The search covers 8 crystals of space group I4mm and seeks a Debye temperature of 541.3 K, within 20.0 K. Each step is one PET-OMat-S calculation in UPET.

The mean nearest-neighbour distance of each candidate is known from earlier calculations and listed below.

```
candidate       mean nearest-neighbour distance (Å)
TiTaNbC3                                      2.180
Ti2V2Si4As3P                                  2.545
TiCoNiSi6                                     2.356
Fe2CoPd2                                      2.514
Cs2SnICl5                                     2.835
CoCu3Ag                                       2.546
TaNb3Ge4Bi2Sb2                                2.798
LuVHg                                         2.978
```

Guide: among crystals of space group I4mm, earlier results link a larger mean nearest-neighbour distance with a lower Debye temperature in most cases.

The search starts with TaNb3Ge4Bi2Sb2, which gives 322.0 K. The result is below the target. A smaller mean nearest-neighbour distance is needed, so Fe2CoPd2 (2.514 Å) comes next and gives 320.8 K. Fe2CoPd2 moved the result away from the target, against the rule of thumb. So mean nearest-neighbour distance is not all that counts. The search continues. Since the value is too low, the next candidate has a smaller mean nearest-neighbour distance: TiTaNbC3, with 2.180 Å. Result: 660.2 K. The last two results give a linear estimate of about 2.297 Å for the mean nearest-neighbour distance. Among the rest, TiCoNiSi6 (2.356 Å) is nearest. It gives 550.2 K. The search is over: this is the crystal sought. Total: four runs.